**Determination of the pressure that sets the minimum direct gap of CeO2 (fluorite)**

Calculations with r2SCAN in the unnamed plane-wave code determine which pressure brings the minimum direct gap of CeO2 (fluorite) to 2.25 eV, within 0.01 eV. Runs are possible only at the following settings: -2, -1, 0, 0.9, 4.5, 9, 15 and 30 GPa.

Run 1 is made at 0 GPa. Result: 2.30 eV. The result exceeds the target, and one run gives no direction. The second run, at 9 GPa, yields 2.45 eV. By a linear estimate through the last two points, the target lies at about -3.00 GPa. The next run uses -2 GPa and yields 2.26 eV. This meets the target of 2.25 eV within the tolerance, and the search is complete after three runs.